Calculations with PBE0@PBE in GPAW 26.7.0 are used to locate the shear strain between [1-100] and [11-20] at which Ga5InP6 (P3m1) has a minimum direct gap of 2.13 eV, within 0.01 eV. The crystal structures used in these calculations had previously been relaxed with r2SCAN. Calculations are available only at 0, +1.8, +3.6 and +5.4 %.

The initial run is made at 0 % and gives 2.39 eV. A value that is too high at the extreme setting of the range leaves only one direction open. The search continued with +1.8 % and obtained 2.31 eV. From a linear estimate through the last two points, the target lies at about +5.8 %. The next run therefore uses +5.4 % and gives 2.13 eV. With this result inside the tolerance, the search is complete.